Adjusting the strain along [010] under uniaxial stress to set the uniaxial stress of Sc5InN6 (P2/m)

The aim was to find the strain along [010] under uniaxial stress that brings the uniaxial stress of Sc5InN6 (P2/m) to -7.2 GPa, within a tolerance of 0.7 GPa, on the basis of PBE calculations carried out in VASP. Runs can be carried out only at -2, -1, +1 and +2 %, with no intermediate settings.

Starting at +2 %, we obtain 6.6 GPa. It is known that more stretching needs more tensile stress. As the value reached so far is too high, the search moves to the side this points to, where +1 % gives 3.4 GPa. According to a linear estimate from the last two runs, the target is reached at about -2.3 %. At -2 %, the closest available setting, we find -7.5 GPa. With this result inside the tolerance, the search stops, having taken three runs in total.